Finding the pressure at which MgZn3S4 (Pm-3m) has the wanted lattice parameter a

For MgZn3S4 (Pm-3m), the task is to tune the pressure until the lattice parameter a is 5.00 Å, within 0.01 Å. Each setting is calculated with SevenNet-0 in SevenNet. We can run the calculation at 0, 2.5, 5, 7.5 and 10 GPa, but not at settings between these values.

The search begins at 10 GPa, with a result of 4.97 Å.

Our current value was too low. Physics helps here: pressure usually shortens the lattice parameters. That fixes the side of the next setting, 7.5 GPa, and the run there gave 5.01 Å.

The value is within the tolerance, and we stopped the search at this point, after two runs in total.